**Tuning the density of Zn (hcp) by pressure**

At which pressure does the density of Zn (hcp) come to 8.332 g/cm³, within 0.050 g/cm³? We answer this with calculations using PBEsol in VASP. The settings available for the runs were 0, 4, 8 and 12 GPa, and no others.

Our first run is at 0 GPa, and it comes out at 7.551 g/cm³. The value so far is too low. Since pressure raises the density, the next setting should lie on the side that corrects this, so we try 4 GPa, which gives 7.912 g/cm³. From the last two runs, a linear estimate gives about 8.7 GPa. We take the nearest available setting, 8 GPa, and obtain 8.196 g/cm³. Still short of the target after a step in the right direction, we move on to 12 GPa and get 8.447 g/cm³. The search ends without a match. The target of 8.332 g/cm³ falls between the results for the neighbouring settings 8 GPa and 12 GPa, but both miss it by more than the tolerance. Of the two, 12 GPa comes closest with 8.447 g/cm³, and a straight line between them meets the target at about 10.2 GPa.

The table below lists all the runs described above, in the order in which they were made.

| pressure (GPa) | density (g/cm³) |
|---|---|
| 0 | 7.551 |
| 4 | 7.912 |
| 8 | 8.196 |
| 12 | 8.447 |